Among 9 crystals that contain arsenic, I looked for one with a shear modulus of 34 GPa (within 2 GPa), calculating candidates one by one with PBEsol in VASP 6.6.1. For each candidate, the volume per atom from earlier calculations is as follows.

| candidate | structure | volume per atom (Å³) |
|---|---|---|
| La4As3N | Pm-3m | 26.3 |
| Rb3As5O9 | P31m | 20.7 |
| Ga3InSbAs3 | Cm | 25.5 |
| Al2BSbAs2 | I-4m2 | 21.5 |
| Al2Ga2B3As7 | I-4m2 | 18.6 |
| Al4Sb2AsP | Pmm2 | 25.3 |
| Ta2AsP | Pc | 16.3 |
| Ba2BiAsO6 | Fm-3m | 14.4 |
| NbAsO4 | Cmmm | 11.9 |

Among crystals that contain arsenic, a larger volume per atom has generally gone together with a lower shear modulus in earlier results. The selection here is guided accordingly. Starting with Al2BSbAs2, the result is 40 GPa. Since the result is above the target, I chose a crystal with a larger volume per atom, namely Al4Sb2AsP (25.3 Å³), which gave 34 GPa. The result agrees with 34 GPa, which identifies this crystal as the one sought.